This search covers 11 crystals that contain nitrogen and looks for a band gap of 0.40 eV within 0.10 eV, using vdW-DF-C09 as implemented in SIESTA for one candidate after another. Before these calculations, all structures had been relaxed with PBEsol.

The candidates and their known mean atomic mass are listed in the table below.

```
candidate,structure,mean atomic mass (u)
Zr3Hf2SiCN3,Imm2,71
TiNbCrN3,P3m1,39
Li3AgH8N4,I-4,12
Al2GaIn3N6,P3m1,46
Zr3Hf2C2N3,Immm,70
AlGa5N6,P31m,38
Ti2VCN2,I4/mmm,31
Si5GeN8,Pm,23
ZrFeN2Cl,F222,42
Sc3InN4,I4/mmm,38
Ga3AlN4,Pm,37
```

For crystals that contain nitrogen, earlier results show a band gap that is mostly smaller where the mean atomic mass is higher. We let this guide which candidate to try.

We start with Ga3AlN4, which gives 2.47 eV.

Too high. The next candidate is Zr3Hf2C2N3, with a higher mean atomic mass of 70 u, and it gives 0.00 eV.

The result is below the target. We move to a lower mean atomic mass and pick Al2GaIn3N6 (46 u), which gives 0.67 eV.

This search ended without a match. Going by the results so far and the rule that guided the search, the crystal we want should have a mean atomic mass between 46 u and 70 u, but none of the candidates we have not yet tried falls in that range. The closest we came was Al2GaIn3N6, at 0.67 eV.